The task is to find, among 9 crystals that contain calcium, a crystal whose density is 5.1 g/cm³ within 0.1 g/cm³. The calculations use r2SCAN+D3(BJ) in the unnamed code. They are done one candidate at a time.

The mean atomic mass is available for all candidates:

```
candidate   structure  mean atomic mass (u)
SrCa2F6        I4/mmm                  31.3
CaMg14Nb        P-6m2                  29.6
SrCaZrTiO6        I-4                  36.3
CaRu2O6         P-31m                  37.6
CaCuAuSn2        P2/c                 107.6
Ca2TaTlO6      P4/mmm                  56.1
Ca3NbVO8           Cm                  30.2
Ba2Sr2CaO5         Cm                  57.0
Ca6GaN5      P6_3/mcm                  31.7
```

For crystals that contain calcium, mean atomic mass and density tend to rise together. A higher mean atomic mass mostly means a higher density. This trend steers the search. We calculate Ca2TaTlO6 first. Its density is 6.7 g/cm³. Above the target, so we move to a lower mean atomic mass. Ca6GaN5 (31.7 u) yields 3.1 g/cm³. The linear estimate from the last two results is a mean atomic mass of about 45.3 u. Among the remaining candidates, CaRu2O6 is nearest, with 37.6 u. The result is 5.1 g/cm³. The target was 5.1 g/cm³. This crystal meets it, so the search stops here.